Screening crystals that contain copper by formation energy

Which of these 10 crystals that contain copper reaches a formation energy of 0.30 eV/atom? A miss of up to 0.05 eV/atom is allowed. We compute the formation energy of one candidate after another, using PBE in Quantum ESPRESSO. The table below gives the known mean atomic mass of each candidate.

| candidate | structure | mean atomic mass (u) |
|---|---|---|
| CoCuAg | P3m1 | 77 |
| FeCuRe2 | Pmm2 | 123 |
| CaCu2O3 | Pmmn | 36 |
| Fe3Cu5 | Pmm2 | 61 |
| Co2CuAuAs2 | P-4m2 | 88 |
| CdCu6Cl8 | Fm-3m | 52 |
| NaCuCl2 | P4/mmm | 39 |
| YScCu2 | Heusler | 65 |
| Cu5Pt3 | P2/m | 113 |
| CuSe | P4_2/mmc | 71 |

Earlier results for crystals that contain copper show a pattern. Those with a higher mean atomic mass mostly have a higher formation energy. This guides our choice.

We begin with YScCu2. It gives -0.25 eV/atom.

That is too low. So we pick a crystal with a higher mean atomic mass: CoCuAg, whose mean atomic mass is 77 u. It gives 0.29 eV/atom.

That is the crystal we wanted. It took two runs.